## The density of SnO2 (rutile) as a function of the strain along [110] under uniaxial stress

A search was made for the strain along [110] under uniaxial stress at which the density of SnO2 (rutile) equals 6.74 g/cm³ to within 0.01 g/cm³, using LAK as implemented in VASP. Only the settings -0.8, 0, +0.8 and +1.6 % can be examined, as the runs are restricted to these values.

At 0 %, the initial run yields 6.82 g/cm³. Because stretching a crystal usually lowers its density, a result that is too high points to the side of the range where +1.6 % lies, and the run at that setting gave 6.74 g/cm³. After two runs, the setting +1.6 % gives 6.74 g/cm³, which satisfies the target.